We determine the strain along [001] under uniaxial stress at which the mean nearest-neighbour distance of SiGe3 (P-4m2) reaches 2.423 Å within 0.001 Å, using PBEsol calculations in Quantum ESPRESSO 7.5. Runs are available at 0, +1.5, +3 and +4.5 % and at no intermediate values.

A first calculation at +4.5 % returns 2.436 Å. The value so far is too high. Since stretching a crystal usually moves its atoms apart, the next run uses +3 % and gives 2.429 Å. The linear estimate from the last two runs is about +1.7 %. At +1.5 %, nearest to it, the result is 2.423 Å. Since this matches the target of 2.423 Å within the tolerance, no further runs are needed.